**Search for a target longitudinal speed of sound in a set of crystals that contain platinum**

Which of 11 crystals that contain platinum has a longitudinal speed of sound of 4.376 km/s, within 0.100 km/s? The longitudinal speed of sound is calculated for one candidate at a time with PBEsol in the unnamed code. Values of the volume per atom, known from earlier calculations, are listed for all candidates below.

<table>
<tr><th>candidate</th><th>volume per atom (Å³)</th></tr>
<tr><td>Fe5Ni4Pt (P4/mmm)</td><td>11.4</td></tr>
<tr><td>K4PdPt (R-3m)</td><td>36.1</td></tr>
<tr><td>VPtSi (half-Heusler)</td><td>15.3</td></tr>
<tr><td>Sc4PdPt3Sb4 (P-43m)</td><td>20.9</td></tr>
<tr><td>Co2NiPt5 (I4/mmm)</td><td>13.5</td></tr>
<tr><td>PdPtSiGe (Pmn2_1)</td><td>15.4</td></tr>
<tr><td>CrPdPt3 (Cm)</td><td>14.3</td></tr>
<tr><td>NiPtMo2 (Pmm2)</td><td>13.9</td></tr>
<tr><td>Mg2TaPt3 (P4/mmm)</td><td>15.6</td></tr>
<tr><td>Cs2PtCl5F (I4mm)</td><td>28.6</td></tr>
<tr><td>AgPtBi2 (P-3m1)</td><td>23.8</td></tr>
</table>

The selection is guided by a trend seen in earlier results for crystals that contain platinum: those with a larger volume per atom tend to have a lower longitudinal speed of sound.

The first candidate is Cs2PtCl5F, with a longitudinal speed of sound of 2.179 km/s.

The value lies below the target. Moving to a smaller volume per atom, the next choice is VPtSi (volume per atom: 15.3 Å³), with the result 4.922 km/s.

Drawing a straight line through the last two points gives a volume per atom of approximately 17.9 Å³. Among the candidates not yet calculated, Mg2TaPt3 (15.6 Å³) is nearest, and it gives 4.353 km/s.

Since the value is sufficiently close to the target of 4.376 km/s, this is the crystal that was being looked for. The search required three runs.